**Finding the biaxial strain in the (0001) plane that gives SiC (P6_3mc) a chosen density**

The question now is at which biaxial strain in the (0001) plane the density of SiC (P6_3mc) reaches 3.329 g/cm³, to within 0.010 g/cm³. I answer it with PBEsol calculations in VASP. My calculations are limited to the following settings: -2, -1, 0, +1 and +2 %.

The first run, at +1 %, gives 3.159 g/cm³. The value so far is too low. Since stretching a crystal usually lowers its density, I move to -1 %, which gives 3.274 g/cm³.

If the value changed linearly, the target would be reached at about -2.0 %. The closest available setting is -2 %. It gives 3.334 g/cm³. The result lies within the tolerance of the target, so I am done after three runs.

The table below lists all the runs I have just described, in the order in which I made them.

```
strain (%)  density (g/cm³)
1                     3.159
-1                    3.274
-2                    3.334
```